### Tuning the density of GaBAs2 (P-4m2) by biaxial strain in the (001) plane

Aim: the biaxial strain in the (001) plane that brings the density of GaBAs2 (P-4m2) to 5.29 g/cm³, within 0.02 g/cm³. Method: LDA in GPAW. The set of settings I can compute is fixed to -2.4, -1.2, 0, +1.2 and +2.4 %, and no other setting can be checked.

I begin with a run at 0 % and obtain 5.46 g/cm³.
The last run left the value too high. Given that stretching a crystal usually lowers its density, the next setting should be +1.2 %. With it I get 5.38 g/cm³.
From a straight line through the last two results, I expect the target near +2.5 %. At +2.4 %, the nearest setting I can use, the result is 5.30 g/cm³.
With this the target is met, and I close the search after three runs.

Below, the runs described in this protocol are given in the order in which I made them.

| strain (%) | density (g/cm³) |
|---|---|
| 0 | 5.46 |
| 1.2 | 5.38 |
| 2.4 | 5.30 |